Our goal is a minimum direct gap of 1.552 eV, within 0.050 eV, and the candidates are 11 crystals that contain nitrogen. Each is calculated separately with PBEsol using SIESTA 5.4.2. Before these calculations, the crystal structures had been relaxed with a different method, namely PBE.

The mean atomic mass is already known for every candidate, and the table below lists it.

| candidate | mean atomic mass (u) |
|---|---|
| SiGe5N8 (Pm) | 35.95 |
| Sc5InN6 (R32) | 35.30 |
| SiGeN2O (P2_1) | 28.95 |
| Sc3GaInN5 (R3m) | 38.94 |
| TiSi2N4 (I-42d) | 22.87 |
| YScAl2Ga4N8 (I-4m2) | 36.17 |
| ScInN2 (C2/m) | 46.95 |
| GaN (zinc blende) | 41.87 |
| Mg4SiGe3N8 (P1) | 28.45 |
| Zn6TeCN2 (Pmn2_1) | 55.99 |
| YAlGaN3 (Imm2) | 37.94 |

For crystals that contain nitrogen, earlier results suggest that the mean atomic mass and the minimum direct gap tend to move in opposite directions: a higher mean atomic mass mostly comes with a smaller minimum direct gap. This guides the choice of candidates.

We start with TiSi2N4, for which the calculation gives 2.040 eV. That result is too high, so a crystal with a higher mean atomic mass comes next: Mg4SiGe3N8, whose mean atomic mass is 28.45 u. It gives 2.570 eV. With Mg4SiGe3N8, the value moved away from the target rather than toward it. This shows that the mean atomic mass is not the only factor, and the search goes on. Because the last value is too high, the next candidate should have a higher mean atomic mass. GaN, at 41.87 u, is chosen and yields 1.567 eV. Because this result meets the target of 1.552 eV within the tolerance, this crystal is the one the search was after.